To find the biaxial strain in the (100) plane at which the minimum direct gap of NbBr4 (C2/m) is 1.026 eV, within 0.005 eV, I ran a series of calculations with r2SCAN+D3(BJ) in GPAW 26.7.0. I should add that I can only run the calculations at 0, +1.5, +3 and +4.5 % and at nothing in between.

The first setting was 0 %, with a result of 1.099 eV. Because the run at the end of the range already gave too high a value, the remaining candidates all lay on one side of it. Of those, +3 % was next, and it gave 1.040 eV.

This was in the right direction but still short, so I continued to +4.5 % and got 1.015 eV. The search ended without a match. The target of 1.026 eV lies between the results for the neighbouring settings +3 % and +4.5 %, but neither comes within the tolerance. +4.5 % is the closer one, giving 1.015 eV. Interpolating linearly between the two, the target would be reached at about +3.8 %.